Which of these 14 crystals that contain aluminium has a bulk modulus of 61 GPa, to within 7 GPa? To find out, we calculate the bulk modulus for one candidate at a time, using PBE in GPAW 26.7.0.

The table below lists the formation energy of each candidate, known from earlier calculations.

```
candidate	formation energy (eV/atom)
AlIn3As4 (P-43m)	-0.30
AlGa (Aem2)	0.08
AlNi2Mo (Heusler)	-0.20
Al4Sb3As (P-43m)	-0.23
AlGaIn2Sb4 (Cm)	-0.14
AlGaIn2S6 (R3)	-0.64
ScAlN2 (P4/mmm)	-1.37
Al3AsP2 (P3m1)	-0.58
Al4As3P (P-43m)	-0.52
NbMnAlCo (F-43m)	-0.35
TaMnAlRh (F-43m)	-0.54
Al2GaSbAs2 (Cm)	-0.33
NbAlFe2 (Heusler)	-0.40
ScAl3N4 (Pm-3m)	-1.21
```

Among crystals that contain aluminium, a higher formation energy mostly goes together with a lower bulk modulus, as earlier results show. This gives us a useful hint for choosing the next candidate. First we take AlGaIn2S6, for which the bulk modulus is 81 GPa. To bring the value down, a crystal with a higher formation energy is needed. Al4As3P, with a formation energy of -0.52 eV/atom, gives 71 GPa. From a straight line through the two most recent results, we aim for a formation energy of about -0.40 eV/atom. The nearest candidate left is NbAlFe2, at -0.40 eV/atom, and the calculation gives 212 GPa. The result for NbAlFe2 does not follow the rule of thumb and moves away from the target. So we should not rely on the formation energy alone. The search continues. To bring the value down, a crystal with a higher formation energy is needed. AlGa, with a formation energy of 0.08 eV/atom, gives 58 GPa. This matches the target of 61 GPa, so this crystal is the one we were looking for. The search took four runs.